**Finding the biaxial strain in the (0001) plane that gives MgNi2Te3 (P6_322) a chosen strain normal to the plane**

The biaxial strain in the (0001) plane is varied for MgNi2Te3 (P6_322). The aim is a strain normal to the plane of 1.071 %, with a tolerance of 0.200 %. VASP 6.6.1 computes each run with PBEsol. The search is limited to the settings -1.6, -0.8, +0.8 and +1.6 %.

The first run is at +1.6 %. It gives −1.787 %.

The value so far is too low. We know that a crystal that is stretched in a plane usually gets thinner across it. The next setting is therefore −0.8 %. It gives 0.981 %. The result is close enough to 1.071 %. No further run is needed.